Target: estimated Vickers hardness of 4.1 GPa, tolerance 0.3 GPa. Candidates: 13 crystals of three elements. Method: PBEsol. Program: VASP. Calculations are made one candidate at a time.

Earlier calculations give the following values of bulk modulus for the candidates.

| candidate | structure | bulk modulus (GPa) |
|---|---|---|
| B3P2N | Cmc2_1 | 204 |
| In5AsP4 | I-4 | 64 |
| AlGa3P4 | P-43m | 85 |
| Al2GaP3 | I-4m2 | 86 |
| Al4P3N | R3m | 98 |
| GaAl3As4 | P-43m | 72 |
| GaAlSb2 | P2/m | 50 |
| Al3PN2 | Cmc2_1 | 151 |
| GaIn3As4 | P-43m | 58 |
| InAlSb2 | P-4m2 | 48 |
| AlIn3P4 | Pmm2 | 71 |
| AlIn2N3 | P3m1 | 152 |
| Ga4In3P7 | R3m | 75 |

In earlier results for crystals of three elements, crystals with a higher bulk modulus mostly also had a higher estimated Vickers hardness, and this is used to direct the search.

The first candidate is GaAl3As4. Its estimated Vickers hardness is 6.1 GPa. Above target. Selecting a lower bulk modulus: GaIn3As4, bulk modulus 58 GPa, result 4.3 GPa. The result agrees with the target of 4.1 GPa within the tolerance. This crystal is therefore the one sought, found after two runs.